## Debye temperature of crystals of four elements: search for a target value

Among 11 crystals of four elements, one with a Debye temperature of 495.0 K, to within 10.0 K, is sought. Each candidate is calculated in turn with PET-OMAD-S in UPET.

For each candidate, the mean nearest-neighbour distance is known from earlier calculations:

```
candidate     structure  mean nearest-neighbour distance (Å)
Nb2PtIrMo4           Pm                                 2.56
Ca2MgCd3Sb4          Cm                                 2.92
AlGa2In2N5         C222                                 1.99
HfMoPC             P3m1                                 2.30
Hg2BiSbAs2           Pc                                 2.83
Al3PtRhIr          P4mm                                 2.59
MgGeAsP      I2_12_12_1                                 2.41
Mg2Zn4Te3S3          Cm                                 2.44
AlInCu2Te4          I-4                                 2.60
Sr2Hf2Pb2As          Cc                                 2.87
BaCaMg4As4         P2/m                                 2.75
```

Earlier results for crystals of four elements show that those with a larger mean nearest-neighbour distance mostly have a lower Debye temperature. This trend guided the choice of candidates.

The first candidate is Al3PtRhIr, with a Debye temperature of 354.8 K.

This is too low, so a crystal with a smaller mean nearest-neighbour distance is next: HfMoPC, at 2.30 Å. It gives 486.6 K.

This crystal satisfies the target, and no further candidates are needed.